The biaxial strain in the (0001) plane at which the minimum direct gap of Cd3SeS2 (P3m1) reaches 1.08 eV, within 0.01 eV, is determined from calculations with r2SCAN in GPAW 26.7.0. All calculations were performed on structures previously relaxed with PBE. Runs can be carried out at -3, -2, -1 and 0 % and at no other settings.

The initial run is performed at −1 % and gives 1.06 eV. The result falls short of the target. The direction of change cannot be inferred from one run alone, so a second run is made at −2 %. It gives 1.03 eV. A linear estimate from the last two runs places the target at about −0.3 %. The calculation is therefore performed at 0 %, the closest available setting, and yields 1.08 eV. Since the deviation from 1.08 eV is within the tolerance, this setting was accepted and the search was terminated after three runs.

For reference, the full sequence of runs is provided in the table that follows.

```
strain (%)	minimum direct gap (eV)
-1	1.06
-2	1.03
0	1.08
```